Following the density of SiGe (zinc blende) as the biaxial strain in the (110) plane changes, up to the target value

The question here is at which biaxial strain in the (110) plane the density of SiGe (zinc blende) reaches 3.794 g/cm³, within 0.008 g/cm³, and we answer it with SevenNet-0 calculations in SevenNet 0.13.0. Keep in mind, though, that runs are possible at -1, 0, +1 and +2 % and nowhere in between.

First we try 0 %. That gives 3.816 g/cm³. The value so far is too high, and since stretching a crystal usually lowers its density, the next setting to try is +2 %, which gives 3.735 g/cm³. Drawing a straight line through the last two points puts the target near +0.5 %, so we go to +1 %, the closest available setting, and get 3.776 g/cm³. The target of 3.794 g/cm³ lies between the results for the neighbouring settings 0 % and +1 %, and since there is nothing available between them and neither result is within the tolerance, no setting meets the target. The closest is +1 %, with 3.776 g/cm³. A straight line between the two would hit the target at about +0.5 %.